Solution: choosing the biaxial strain in the (0001) plane that gives CaLiP (P-62m) its wanted volume per atom

Problem: at which biaxial strain in the (0001) plane does the volume per atom of CaLiP (P-62m) reach 18.618 Å³, within 0.040 Å³? Calculations with PBEsol in CP2K answer this. Runs can be done only at -1, 0, +1 and +2 %.

The first run, at 0 %, gives 18.923 Å³. Here the value is too high. It is known that stretching a crystal usually gives it more volume, so -1 % is chosen next. The run gives 18.629 Å³. This is within the tolerance, so the search ends here.